The question is at which biaxial strain in the (001) plane the mean nearest-neighbour distance of Hf2Ta3NbC6 (Pm) reaches 2.2288 Å, within 0.0020 Å. I answer it with PBEsol calculations in the unnamed code. For this check, calculations are possible at -3, -2, -1 and 0 % only, and I cannot add intermediate settings.

The first run, at −1 %, gives 2.2231 Å.

The value so far is too low. Since stretching a crystal usually moves its atoms apart, I moved to 0 %, which gave 2.2327 Å.

No setting meets the target. The target of 2.2288 Å lies between the results for −1 % and 0 %, which are neighbours, but neither is within tolerance. The closest is 0 % with 2.2327 Å. A straight line between the two results reaches 2.2288 Å at about −0.4 %.